The task for GeSe (rock salt) is to find the pressure that brings its volume per atom to 20.841 Å³, within 0.030 Å³, using LDA calculations in the unnamed code. Of all possible settings, only 0, 0.5, 1 and 2 GPa can be used in a run.

At 0 GPa, the first calculation returns 20.972 Å³.

Because pressure lowers the volume per atom, a value that is too high means stepping toward 1 GPa. Result: 20.686 Å³.

Fitting a straight line to the last pair of runs points to about 0.46 GPa. At 0.5 GPa, the nearest setting on offer, the result is 20.828 Å³.

This meets the tolerance. Search finished.